This search covers 14 crystals that contain caesium. It seeks a band gap of 2.8 eV (tolerance 0.2 eV) and calculates it with HSE06@PBE in GPAW for one candidate at a time. Structural relaxation used a different method, PBEsol.

Already available for all candidates is the mean atomic mass:

| candidate | structure | mean atomic mass (u) |
|---|---|---|
| CsGeI3 | R3m | 117.25 |
| CsLaMoO5 | P4/nmm | 55.97 |
| Cs2PtF6 | P-3m1 | 63.88 |
| CsInCl4 | P4_2/nmc | 64.92 |
| Cs2TaAgS4 | Fddd | 85.36 |
| Cs2PdBr4 | P4/mmm | 98.84 |
| Cs3AuGe4 | Pmmn | 110.78 |
| Cs2TeBr3Cl3 | Fmm2 | 82.16 |
| CsAs4F13 | I-4 | 37.75 |
| CsRbTl2BrCl5 | Imm2 | 88.43 |
| CsSe3Cl | R3m | 81.05 |
| Cs2LiBiCl6 | Fm-3m | 69.44 |
| Cs2PdBr6 | Fm-3m | 94.63 |
| CsAu3S2 | P-3m1 | 131.32 |

The choice is guided by earlier results for crystals that contain caesium: where the mean atomic mass is higher, the band gap is mostly smaller.

First: Cs2PtF6, with a band gap of 4.8 eV.

Too high. Next comes Cs2PdBr6, with a higher mean atomic mass of 94.63 u, giving 1.6 eV.

Joining the last two results by a straight line points to a mean atomic mass of about 83.10 u. Among the rest, Cs2TeBr3Cl3, at 82.16 u, is closest. Its result is 2.8 eV.

This is the crystal that was sought, and the search ends.